### Finding the biaxial strain in the (001) plane for a target volume per atom in PrCo2Si2 (I4/mmm)

The task is to find the biaxial strain in the (001) plane that gives PrCo2Si2 (I4/mmm) a volume per atom of 15.85 Å³. The result may differ from the target by 0.01 Å³. Each run uses CHGNet 0.3.0 in the chgnet package. The only settings that can be computed are -1.6, -0.8, 0, +0.8 and +1.6 %.

A first calculation at 0 % yields 15.74 Å³. The current value is too low. From physics, stretching a crystal usually gives it more volume. The search therefore moves to +1.6 %. This run gives 15.85 Å³. The result lies within the tolerance. The search took two runs in total.